Band gap of Ba2TaBiO6 (C2/m) versus strain along [010] under uniaxial stress: search for a target value

Target: a band gap of 2.110 eV for Ba2TaBiO6 (C2/m), within 0.020 eV. The strain along [010] under uniaxial stress is varied, and each run is calculated with PBEsol in GPAW 26.7.0. The available settings are limited to -4.5, -3, -1.5 and 0 %.

Starting at -1.5 %, the result is 2.208 eV. The result exceeds the target, but one run cannot show the direction. A second run, at -4.5 %, yields 1.995 eV. A straight line through the last two runs reaches the target at about -2.9 %. The nearest available setting, -3 %, gives 2.102 eV. With the target of 2.110 eV met within tolerance, no further run is needed. The search took three runs.